The aim is to identify which of 10 crystals that contain titanium has a longitudinal speed of sound of 5.403 km/s, within 0.090 km/s. The longitudinal speed of sound is calculated for one candidate at a time, using HSE06 in the unnamed code.

Each candidate is listed below together with its mean atomic mass, which is already known.

```
candidate,structure,mean atomic mass (u)
TiCu2,P6/mmm,58.3
TiNiGe,half-Heusler,59.7
TiAl5Cu,P4/mmm,35.2
TiAl5Co,P4/mmm,34.5
Ti4NiPt3Ge4,P-43m,93.8
TiAlPt2,P4/mmm,116.3
Ti2Co3PtIr2,C2/m,106.5
ZrTiC2,P-3m1,40.8
Ti2N2O,Cmc2_1,27.9
TiAlCu2,P4/mmm,50.5
```

For crystals that contain titanium, previous results indicate that the longitudinal speed of sound is mostly lower where the mean atomic mass is higher. The next candidate is chosen on this basis. The search begins with Ti2N2O. Its longitudinal speed of sound is calculated to be 7.370 km/s. The target has been exceeded, which calls for a higher mean atomic mass. The next candidate is Ti4NiPt3Ge4, with 93.8 u, and the result is 5.411 km/s. The value agrees with the target of 5.403 km/s within the tolerance, so this crystal is the one being looked for.